Among 8 films with (11-20) faces, which has an ionisation energy of 4.65 eV, within 0.05 eV? We calculate the ionisation energy for one candidate after another with PBEsol in VASP 6.6.1. From earlier calculations, the candidates have the following band gap:

```
candidate          crystal structure    film  band gap (eV)
NaBiSe2(11-20)                   R3m   7.4 Å          1.475
SnPb4TeS4(11-20)                 R3m   4.2 Å          1.395
Zn2Cd2SeS3(11-20)                R3m  10.0 Å          1.690
TiO2(11-20)                   P6_222   9.5 Å          2.993
SnPb4Se5(11-20)                 R-3m   4.3 Å          1.321
Al2AsP(11-20)                   P3m1   7.9 Å          1.698
B5SbAs4(11-20)                   R3m   3.4 Å          1.035
ZnAlPS(11-20)                    R3m  13.4 Å          1.686
```

Among films with (11-20) faces, a larger band gap mostly goes with a higher ionisation energy, according to earlier results. The search uses this rule. The first candidate is ZnAlPS(11-20). Its ionisation energy comes out as 5.83 eV. The result exceeds the target. We therefore choose SnPb4Se5(11-20), whose band gap is smaller (1.321 eV), and obtain 4.66 eV. This crystal is the one sought, and the search ends.